The aim is the number of layers at which WS2 (P6_3/mmc) has an ionisation energy of 5.9 eV (tolerance 0.1 eV). Runs were done with LDA in GPAW. Only 1, 2, 3 and 5 layers can be run, and nothing in between.

The initial calculation at 3 layers gives 5.4 eV. The value is below target. To find the direction, a second run at 5 layers gives 5.3 eV. Since the last step went away from the target, a run at 2 layers on the other side gives 5.5 eV. That step went the right way but not far enough, so next is 1 layer: 5.9 eV. The target was 5.9 eV, and this result is within the tolerance, which ends the search.

Below is the complete record of runs, in chronological order.

| layers | ionisation energy (eV) |
|---|---|
| 3 | 5.4 |
| 5 | 5.3 |
| 2 | 5.5 |
| 1 | 5.9 |